### Screening of crystals with the half-Heusler structure that contain bismuth for a target minimum optical phonon frequency

Question: which of 11 crystals with the half-Heusler structure that contain bismuth has a minimum optical phonon frequency of 149 cm⁻¹, within 5 cm⁻¹? The minimum optical phonon frequency is calculated with r2SCAN in VASP 6.6.1, one candidate at a time.

Values of the mean nearest-neighbour distance from earlier calculations are given for each candidate in the table below.

```
candidate  mean nearest-neighbour distance (Å)
CaAuBi                                  2.9941
CaHgBi                                  3.1301
CaTlBi                                  3.2406
YPdBi                                   2.8973
HfCoBi                                  2.6603
VFeBi                                   2.5522
InNiBi                                  2.7645
MgNiBi                                  2.6869
YPtBi                                   2.9037
LuNiBi                                  2.7545
TiCoBi                                  2.5932
```

Among crystals with the half-Heusler structure that contain bismuth, a larger mean nearest-neighbour distance mostly goes with a lower minimum optical phonon frequency, according to earlier results. The choice of the next candidate follows this trend.

YPdBi is taken first. Result: 126 cm⁻¹. Since the result falls short of the target, the search turns to InNiBi, whose mean nearest-neighbour distance is smaller, at 2.7645 Å. Its result is 115 cm⁻¹. With InNiBi, the result moved away from the target instead of toward it. The mean nearest-neighbour distance alone does not decide, and the search is continued. Since the result falls short of the target, the search turns to VFeBi, whose mean nearest-neighbour distance is smaller, at 2.5522 Å. Its result is 194 cm⁻¹. The straight line through the two latest results reaches the target near a mean nearest-neighbour distance of 2.6731 Å. The nearest candidate left is HfCoBi, at 2.6603 Å, which gives 150 cm⁻¹. This is within the tolerance of the target, so this crystal is the one sought.